Which biaxial strain in the (001) plane gives Mn2SeSO8 (Amm2) a volume per atom of 13.572 Å³, to a tolerance of 0.020 Å³? Runs with CHGNet 0.3.0 in the chgnet package settle the question. Calculations are available at the following settings only: -1, 0, +1 and +2 %.

Starting at 0 %, one obtains 13.283 Å³. Given that stretching a crystal usually gives it more volume, a value that is too low points towards +2 %. The run at that setting gives 13.558 Å³. This falls within the tolerance of the target, so the search ends.